### Adjusting the volume per atom of Si4Ge5Sn (R3m) by varying the biaxial strain in the (0001) plane

This section shows how the biaxial strain in the (0001) plane needed for a volume per atom of 23.7 Å³ in Si4Ge5Sn (R3m) can be found by calculation. We accept a deviation of 0.1 Å³ and use MACE-MPA-0 in MACE. The available settings are limited to -2, -1, 0, +1 and +2 %, and the answer must be sought among these.

The first run, at 0 %, gives 23.1 Å³.

The value so far is too low. We know that stretching a crystal usually gives it more volume, so the next setting to try is +2 %. It gives 23.7 Å³. This is within the tolerance of the target, so the search ends here after two runs.